This entry searches 13 crystals of four elements for one whose degree of spin polarisation near the Fermi level is 21.77 % to within 4.00 %. Candidates are calculated one after another with PBE, using CP2K 2026.2. The following table lists the candidates with the mean atomic mass of each, taken as known.

```
candidate   structure  mean atomic mass (u)
RbYCr2O6       P4/mmm                 37.44
Sr2TiRuO6        I4/m                 42.02
CdCuSn2O6          R3                 50.94
BaCaRuO4         I4mm                 48.92
Mn3Ni3AsP2      P-62m                 53.08
Sr2ZrRuO6        I4/m                 46.35
BaSrMn2O6      P4/mmm                 43.08
Mn3Pd3AsP2      P-62m                 68.99
GaInCo2Cu2      P-6m2                 71.58
Ca2TiRuO6        I4/m                 32.51
HfCoNiSi2       I-4m2                 70.46
Mn3Co3AsP2      P-62m                 53.16
Ba2TiRuO6       Fm-3m                 51.96
```

Within crystals of four elements, previous results suggest that a higher mean atomic mass usually comes with a lower degree of spin polarisation near the Fermi level, so the mean atomic mass serves as a guide. The first candidate is RbYCr2O6, with a calculated degree of spin polarisation near the Fermi level of 100.00 %. The value is too high, which points to a higher mean atomic mass. The next choice, Mn3Co3AsP2 at 53.16 u, yields 57.12 %. A linear estimate through the previous two points places the target at a mean atomic mass near 66.12 u. Of the untried candidates, Mn3Pd3AsP2 with 68.99 u lies closest and comes out at 22.99 %. This meets the target of 21.77 % within the tolerance, so this crystal is the match, after three runs.